Selecting from crystals that contain sulfur by mean nearest-neighbour distance

We search among 9 crystals that contain sulfur for one with a mean nearest-neighbour distance of 1.754 Å within 0.010 Å, computing one candidate after the other with r2SCAN+rVV10 in VASP 6.6.1.

The table below lists the known mean atomic mass of each candidate.

```
candidate          mean atomic mass (u)
CdS (zinc blende)                 72.23
Sn4Te2Se3S3 (Pm)                  88.59
Ge3SO6 (Cmcm)                     34.59
Sn2SeS (Pmc2_1)                   87.11
HfS2 (P6_3mc)                     80.87
NaInS2 (R-3m)                     50.48
ZnS (zinc blende)                 48.72
ReWMoS6 (Cm)                      73.15
SnSeS (C2/m)                      76.58
```

Earlier results for crystals that contain sulfur show that those with a higher mean atomic mass mostly have a larger mean nearest-neighbour distance. We use this to guide the choice. A first calculation for ReWMoS6 yields 2.393 Å. Too high, so we turn to a lower mean atomic mass and pick Ge3SO6 (34.59 u). The result is 1.749 Å. That matches the target 1.754 Å within the tolerance, and the search stops at this crystal after two runs.